# Target mean nearest-neighbour distance of Si4Ge3Sn (P3m1): search over share of Ge replaced by C

The share of Ge replaced by C at which the mean nearest-neighbour distance of Si4Ge3Sn (P3m1) comes to 2.451 Å, within 0.020 Å, is sought. Calculations were performed with MACE-MPA-0 in MACE. No settings other than 0, 33.3, 66.7, 83.3 and 100 % were considered in the calculations.

The value obtained in the first run, at 33.3 %, is 2.216 Å.

The value is too low. Since one run does not show which way to go, a second run is made at 83.3 %. It gives 2.013 Å.

The last step moved away from the target. A run at 0 %, on the other side, gives 2.448 Å.

The deviation from the target is within the tolerance. The search was therefore closed.